NaCl (rock salt), volume per atom. Want 21.95 Å³, within 0.05 Å³. Will scan biaxial strain in the (001) plane. SevenNet-0+D3(BJ) calculations in SevenNet. Settings are limited to -1.5, -0.75, 0, +0.75 and +1.5 %. Other values cannot be run.

Initial setting 0 %. Got 21.72 Å³. Value too low at this point. Stretching a crystal usually gives it more volume, so we try +1.5 % next. The run gives 22.22 Å³. By a straight line through the last two points, the target lies at about +0.69 %. The run at +0.75 %, the closest setting available, gives 21.97 Å³. Close enough to 21.95 Å³. Search done after three runs.